Selecting a crystal by Debye temperature from a set of crystals of space group Imma

Consider 9 crystals of space group Imma. Using PET-OMat-S in UPET 0.3.1, we calculate the Debye temperature candidate by candidate until one reaches 387 K within 10 K. The volume per atom of every candidate is already known from earlier calculations, and the values are collected in the following table.

| candidate | volume per atom (Å³) |
|---|---|
| ScVW | 17.7 |
| TiVW | 16.1 |
| ZnSiH6 | 12.1 |
| ZnSnH6 | 14.9 |
| CeFeRu | 17.0 |
| NaBiSe2 | 27.0 |
| Hf2SiN4 | 11.7 |
| CoIrW | 13.8 |
| CaTi2S4 | 21.5 |

Earlier results for crystals of space group Imma show that volume per atom and Debye temperature mostly move in opposite directions, so that a larger volume per atom tends to go with a smaller value of Debye temperature. We use this to guide the choice among the candidates.

The search opens with TiVW, whose Debye temperature is 278 K. Since the result is too low, we choose ZnSiH6, whose volume per atom of 12.1 Å³ is smaller. The calculation gives 446 K. A straight line through the last two results puts the target at a volume per atom of about 13.5 Å³. Of the candidates left, CoIrW comes nearest with 13.8 Å³, and it gives 384 K. This is the crystal we were looking for, and it took three runs to find it.